I want to find which of the 9 single layers that contain selenium reaches a maximum atomic spin moment of 3.1 μB, within 0.1 μB. To answer this I calculate one candidate at a time with LDA in SIESTA.

I collected the mean nearest-neighbour distance of the candidates from earlier calculations in the following table.

<table>
<tr><th>candidate</th><th>mean nearest-neighbour distance (Å)</th></tr>
<tr><td>Cr2TeSe2</td><td>2.54</td></tr>
<tr><td>NbCrSe4</td><td>2.50</td></tr>
<tr><td>CrCoTeSe</td><td>2.38</td></tr>
<tr><td>NiSe</td><td>2.35</td></tr>
<tr><td>IrMoSe4</td><td>2.53</td></tr>
<tr><td>YMoSe3</td><td>2.53</td></tr>
<tr><td>V2TeSeS2</td><td>2.40</td></tr>
<tr><td>FeBi2Se4</td><td>2.74</td></tr>
<tr><td>HfVSe4</td><td>2.54</td></tr>
</table>

I picked the candidate using earlier results for single layers that contain selenium, where the maximum atomic spin moment is mostly larger when the mean nearest-neighbour distance is larger. The first candidate is V2TeSeS2, with a maximum atomic spin moment of 0.6 μB. Since the result is below the target, I picked a crystal with a larger mean nearest-neighbour distance: FeBi2Se4, at 2.74 Å. It gives 3.4 μB. Since the result is above the target, I picked a crystal with a smaller mean nearest-neighbour distance: Cr2TeSe2, at 2.54 Å. It gives 3.1 μB. This is the crystal I was looking for, so the search ends here.